Picking one of the films with (100) faces to match an ionisation energy

Target: ionisation energy equal to 7.18 eV within 0.10 eV, among 10 films with (100) faces. Method LDA, code CP2K, one candidate per run.

Earlier calculations give the following band gaps for the candidates:

```
candidate         crystal structure                     film  band gap (eV)
GaInSeS(100)                 Pmn2_1                    5.8 Å            0.6
SiO2(100)                    rutile                    8.5 Å            4.9
MgGe3SnO8(100)                    –  10 Å, Sn at the surface            3.4
Sc2GeTe2Se2(100)               Imm2                    8.3 Å            0.4
CaSO4(100)                     Cmcm                    7.0 Å            5.7
SiGeN2O(100)                   P2_1                   19.1 Å            3.3
KLaTi2O6(100)                 I-42m                    5.5 Å            3.1
ZrO2(100)                  P4_2/nmc                    7.2 Å            3.3
RbAsC2N2(100)                     –   9 Å, As at the surface            2.4
Ca2ZnN2(100)                 I4/mmm                    3.6 Å            0.6
```

Earlier results for films with (100) faces show that those with a larger band gap mostly have a higher ionisation energy. That guides the choice here.

GaInSeS(100) first: 5.45 eV.

Below target, so the next candidate has a larger band gap: RbAsC2N2(100) at 2.4 eV. It gives 4.80 eV.

RbAsC2N2(100) breaks the expected trend, which shows that band gap does not account for everything. Since the value is too low, a larger band gap is needed. CaSO4(100), with 5.7 eV, gives 7.78 eV.

From a straight-line estimate the target should lie at a band gap of about 5.0 eV. Next is SiO2(100) (4.9 eV), giving 9.13 eV.

SiO2(100) goes the wrong way relative to the trend. Band gap alone does not decide the outcome. Since the value is too high, a smaller band gap is needed. SiGeN2O(100), with 3.3 eV, gives 7.14 eV.

That is close enough to 7.18 eV to be within the tolerance, so this crystal is the one sought.